The question for this part of the work was at what biaxial strain in the (001) plane the maximum zone-centre phonon frequency without LO shift of Al3Ni (Pmmm) comes to 418.20 cm⁻¹, within 2.00 cm⁻¹. We answered it with r2SCAN calculations in VASP. The set of settings we were able to run comprises -1.6, -0.8, 0, +0.8 and +1.6 % and nothing else.

Our starting point was 0 %, where the calculation gave 401.60 cm⁻¹. Since the value was below the target and one run alone gave no indication of direction, we tried -1.6 % next and obtained 382.84 cm⁻¹. From a linear estimate based on the last two runs we expected the target at about +1.42 %, so we ran at +1.6 %, the closest setting available, and obtained 418.95 cm⁻¹. Since this is within the tolerance, the search was complete.